Biaxial strain in the (0001) plane as a control on the density of states near the Fermi level of WMo3C4 (P6_3/mmc)

This search looks for the biaxial strain in the (0001) plane that brings the density of states near the Fermi level of WMo3C4 (P6_3/mmc) to 0.370 states/eV per atom within 0.004 states/eV per atom. All runs use SCAN in VASP. The crystal structures had been relaxed with r2SCAN before these calculations. Runs are possible at -2.4, -1.2, 0, +1.2 and +2.4 % only, so the answer has to be one of these settings.

Starting at 0 %, the calculation gives 0.324 states/eV per atom. Since the value is below the target and a single run gives no direction, a second run follows at +1.2 %, giving 0.345 states/eV per atom. From a linear estimate through the last two runs, the target lies near +2.6 %, so the next run is at +2.4 %, the closest setting available. It gives 0.371 states/eV per atom. That result lies close enough to 0.370 states/eV per atom, so no further run is needed.